Among 15 crystals that contain niobium, we look for one whose minimum direct gap lies within 0.10 eV of 4.30 eV. The calculations use CP2K 2026.2 at the PBE level, one candidate at a time. Each candidate's formation energy has already been calculated. The values are summarised in the table below.

```json
[
  {"candidate": "K6TaNbS16 (C2)", "formation energy (eV/atom)": -0.811},
  {"candidate": "Na2TaNbO6 (Amm2)", "formation energy (eV/atom)": -2.595},
  {"candidate": "Y2ScNbO7 (Cm)", "formation energy (eV/atom)": -3.306},
  {"candidate": "K6NbSbSe8 (R3)", "formation energy (eV/atom)": -0.996},
  {"candidate": "Na2TaNbO6 (C2)", "formation energy (eV/atom)": -2.569},
  {"candidate": "NbCuO3 (R-3)", "formation energy (eV/atom)": -1.865},
  {"candidate": "YNbO4 (Imm2)", "formation energy (eV/atom)": -3.020},
  {"candidate": "Sr4NbBiO8 (C2/m)", "formation energy (eV/atom)": -2.438},
  {"candidate": "Sr2NbBiO6 (I4/m)", "formation energy (eV/atom)": -2.423},
  {"candidate": "NbVO5 (Cc)", "formation energy (eV/atom)": -2.401},
  {"candidate": "NbVO5 (Pmn2_1)", "formation energy (eV/atom)": -2.420},
  {"candidate": "Ba4NbInO8 (C2/m)", "formation energy (eV/atom)": -2.582},
  {"candidate": "NbGaO4 (Cmmm)", "formation energy (eV/atom)": -2.239},
  {"candidate": "Li2NbSbO6 (Amm2)", "formation energy (eV/atom)": -1.788},
  {"candidate": "LuNbO4 (P-4m2)", "formation energy (eV/atom)": -2.918}
]
```

In earlier results for crystals that contain niobium, crystals whose formation energy is higher mostly have a minimum direct gap that is smaller. This trend steers the search.

The first candidate is Ba4NbInO8, with a calculated minimum direct gap of 2.90 eV.

Since the value is too low, Y2ScNbO7 is tried next because of its lower formation energy of -3.306 eV/atom. Its result is 4.26 eV.

The value is close enough to 4.30 eV, so this is the crystal required.